The question is at which biaxial strain in the (111) plane the density of LiZnN (half-Heusler) reaches 4.981 g/cm³, within 0.020 g/cm³. This is answered by calculations with LDA in SIESTA 5.4.2. It should be kept in mind that calculations are possible at -1.5, 0, +1.5 and +3 % and at no other settings.

Starting at 0 %, the result is 5.196 g/cm³. The value so far is too high. Since stretching a crystal usually lowers its density, the next run uses +3 %, which gives 4.987 g/cm³. That lies within the tolerance, and no further runs were needed.